This section describes a search for the biaxial strain in the (001) plane that brings the density of Mn3SnC (Pm-3m) to 8.55 g/cm³, within 0.02 g/cm³. All runs use PBE in GPAW. Runs can be carried out at -2, -1, 0, +1 and +2 % only.

At 0 %, the starting point, the calculation returns 8.30 g/cm³. With the value too low, the relation that stretching a crystal usually lowers its density determines the side on which to continue. The run at -1 % returns 8.42 g/cm³. On a linear estimate from the last two runs, the target lies near -2.1 %. The closest setting available is -2 %, and the result there is 8.54 g/cm³. As this lies within the tolerance, the search terminates here.